The question here is at which share of P replaced by N the lattice parameter a of GaP (R-3m) reaches 6.618 Å, to within 0.060 Å. We answer it with PBEsol calculations in the unnamed code. Runs were not possible at arbitrary settings. We could use 0, 16.7, 66.7, 83.3 and 100 % and no others.

At 100 %, the starting point, the calculation yields 5.453 Å. With the starting setting at one extreme and its result too low, the remaining options all lay in one direction. Following that direction, 66.7 % was run next and gave 5.839 Å. The last step went the right way, but not far enough, so we go further, to 0 %. This gives 6.632 Å. This result meets the target within the tolerance, so we stopped the search at this point. Interpolated between the runs we have, a value of exactly 6.618 Å lies at about 1.2 %.